### Tuning the in-plane stress of HfTiSi2Ge2 (F222) by biaxial strain in the (001) plane

At which biaxial strain in the (001) plane does the in-plane stress of HfTiSi2Ge2 (F222) come to 4.8 GPa, within 0.6 GPa? We answer this with r2SCAN calculations in the unnamed plane-wave code. Calculations are available only at -2.4, -1.2, +1.2 and +2.4 %.

Starting at -2.4 %, we obtain -7.7 GPa. It is known that more stretching needs more tensile stress. As the result was too low, the search moved to +1.2 % and obtained 2.8 GPa.

A straight line through the last two runs reaches the target at about +1.9 %. The nearest available setting, +2.4 %, gives 5.2 GPa. With this, the search for 4.8 GPa is complete after three runs.